Adjusting share of Te replaced by Se to reach a target volume per atom for Cd2Pb3Te5 (C2/m)

Goal: a volume per atom of 29.63 Å³ for Cd2Pb3Te5 (C2/m), within 0.20 Å³, by adjusting the share of Te replaced by Se. All runs use PBEsol in GPAW 26.7.0. Calculations can be run at 0, 20, 60, 80 and 100 %, but not at values in between or beyond these.

The first run, at 80 %, gives 26.77 Å³. Too low so far. I need a second point to see the direction, and the run at 60 % gives 27.68 Å³. A linear estimate from the last two runs puts the target near 17 %, so I run at 20 %, the closest setting available. It gives 29.60 Å³. That is within the tolerance, so the search stops here.